# Biaxial strain in the (001) plane as a control parameter for the band gap of Ta3NbO10 (Amm2)

At which biaxial strain in the (001) plane does Ta3NbO10 (Amm2) reach a band gap of 3.42 eV, within 0.01 eV? We determine this by r2SCAN calculations with VASP 6.6.1. Structural relaxation was done beforehand, with PBEsol. In this protocol, the allowed settings are fixed to -3.6, -2.4, -1.2 and 0 %. Intermediate settings cannot be run.

The first run, at −3.6 %, gives 3.48 eV. The first run used a setting at one end of the available range, and its result came out too high. Only settings on one side are left to try, so the next run uses −1.2 %. It gives 3.32 eV. From a linear estimate through the two most recent runs, the target should lie at about −2.7 %. The next run is at −2.4 %, the nearest available setting, and gives 3.42 eV. That is close enough to the target, and no further run is needed.